Searching crystals that contain gallium for the desired minimum direct gap

This section follows a search through 14 crystals that contain gallium for a minimum direct gap of 0.541 eV, with a tolerance of 0.040 eV, where each candidate was calculated in turn with LDA in Quantum ESPRESSO 7.5. The geometries were taken from an earlier relaxation with PBE+D3(BJ).

For every candidate, the table below gives the mean atomic mass, which was known beforehand.

| candidate | structure | mean atomic mass (u) |
|---|---|---|
| GaInSeS | R3m | 73.9 |
| GaInSeS | Cm | 73.9 |
| Ga4TeSeS2 | P3m1 | 68.7 |
| GaS | P6_3/mmc | 50.9 |
| Ga4TeSe2S | R3m | 74.6 |
| Ga4Se3S | R3m | 68.5 |
| GaCuBr2Cl2 | Cm | 60.7 |
| GaB3AsN3 | Cm | 27.4 |
| GaS | R3m | 50.9 |
| Ga3P3H2 | R3m | 38.0 |
| GaSe | R3m | 74.3 |
| GaAgH4O4 | P2/m | 24.6 |
| GaAlN2 | P3m1 | 31.2 |
| Ga6In2TeSe7 | P3m1 | 83.0 |

The choice of candidates was guided by a trend seen earlier for crystals that contain gallium: where the mean atomic mass is higher, the minimum direct gap is mostly smaller.

Starting with Ga4TeSe2S, the calculation yields 0.363 eV. To raise the value, the search moves to a lower mean atomic mass and takes Ga4Se3S (68.5 u), which gives 0.701 eV. Being too high, the result leads to GaSe, a candidate with a higher mean atomic mass of 74.3 u. Its calculation gives 0.534 eV. This crystal meets the target within the tolerance and ends the search.